Crystals that contain selenium: screening by minimum direct gap

This entry searches 15 crystals that contain selenium for a minimum direct gap of 1.15 eV within 0.07 eV. Each candidate is calculated in turn with r2SCAN+D3(BJ) in VASP 6.6.1. All crystal structures are those relaxed with PBE+D3(BJ) before the present runs. Candidates listed with their known mean atomic mass:

<table>
<tr><th>candidate</th><th>mean atomic mass (u)</th></tr>
<tr><td>Sb6Te6Se2S (Cm)</td><td>112.41</td></tr>
<tr><td>K4SrSe2F2 (P4/mmm)</td><td>48.88</td></tr>
<tr><td>ZnSe (zinc blende)</td><td>72.18</td></tr>
<tr><td>Ga2SeS (R3m)</td><td>62.62</td></tr>
<tr><td>Bi2TeSe2 (R-3m)</td><td>140.70</td></tr>
<tr><td>BiSbSe3 (R3m)</td><td>113.53</td></tr>
<tr><td>Sb2TeSe2 (R-3m)</td><td>105.81</td></tr>
<tr><td>Bi4Te3Se3 (P2/m)</td><td>145.56</td></tr>
<tr><td>HgSe (P3_221)</td><td>139.78</td></tr>
<tr><td>BiSeBr (Pnma)</td><td>122.62</td></tr>
<tr><td>Al4Se3S (P3m1)</td><td>47.11</td></tr>
<tr><td>BiSbTeSe2 (R3m)</td><td>123.26</td></tr>
<tr><td>In4TeSe2S (P3m1)</td><td>97.11</td></tr>
<tr><td>Sb4Te3Se3 (Pmn2_1)</td><td>110.68</td></tr>
<tr><td>Sb4Se3S3 (Pmc2_1)</td><td>82.01</td></tr>
</table>

Earlier results for crystals that contain selenium show that those with a higher mean atomic mass mostly have a smaller minimum direct gap. This trend guides the choice of candidates, and it applies only to crystals that contain selenium. The search begins with In4TeSe2S, whose minimum direct gap comes out at 0.63 eV. The result falls short of the target. Next is ZnSe, whose mean atomic mass is lower at 72.18 u, and it gives 1.91 eV. Drawing a straight line through the last two results gives a mean atomic mass near 86.98 u. Sb4Se3S3, with 82.01 u, is the closest left and gives 1.14 eV. This crystal is the one that was looked for. No further candidates are checked.